The aim is to find the pressure at which the lattice parameter a of Nb3P (I-42m) reaches 10.011 Å, within 0.020 Å. Calculations with PBEsol in Quantum ESPRESSO 7.5 are used. Calculations are available only at 0, 5, 10 and 20 GPa.

We start at 0 GPa and obtain 10.184 Å. The value so far is too high. Since pressure usually shortens the lattice parameters, the next setting is 10 GPa, which gives 10.022 Å. The result is within tolerance, which ends the search after two runs.